Among 11 nitrogen-doped crystals, one with a substitution energy of 2.14 eV within 0.10 eV is sought. Candidates are calculated one after the other with PBEsol using the unnamed plane-wave code.

Values of the change in volume per atom, obtained in earlier calculations, are available for all candidates and are given below.

| candidate | crystal structure | defect | change in volume (%) |
|---|---|---|---|
| SrCu2S2 | I4/mmm | N-doped, cell of 25 atoms | −2.2 |
| HfTa4C5 | C2/m | N-doped, cell of 30 atoms | −0.2 |
| AlHO2 | Pa-3 | N-doped, cell of 32 atoms | 1.2 |
| InCu7O4 | C2/m | N-doped, cell of 36 atoms | −1.5 |
| Ba2TiNbO6 | P4/mmm | N-doped, cell of 30 atoms | 0.6 |
| ReWO6 | Pmma | N-doped, cell of 32 atoms | 0.6 |
| ZnGa2S4 | I-4 | N-doped, cell of 35 atoms | −1.8 |
| TiO2 | Pbcn | N-doped, cell of 24 atoms | 1.0 |
| HgS | zinc blende | N-doped, cell of 32 atoms | −2.9 |
| VB2 | P6/mmm | N-doped, cell of 24 atoms | 0.6 |
| SnTe | rock salt | N-doped, cell of 32 atoms | −1.5 |

The choice of candidates draws on earlier results for nitrogen-doped crystals, which indicate that a larger change in volume per atom mostly goes together with a higher substitution energy.

1. For N-doped ReWO6, the first crystal considered, the substitution energy comes out as 4.10 eV.
2. Since the result exceeds the target, the next candidate is chosen with a smaller change in volume per atom. This is N-doped InCu7O4, with a change in volume per atom of −1.5 %, and its calculation yields 2.17 eV.

The result matches the target of 2.14 eV within the tolerance, so this crystal is identified as the one sought.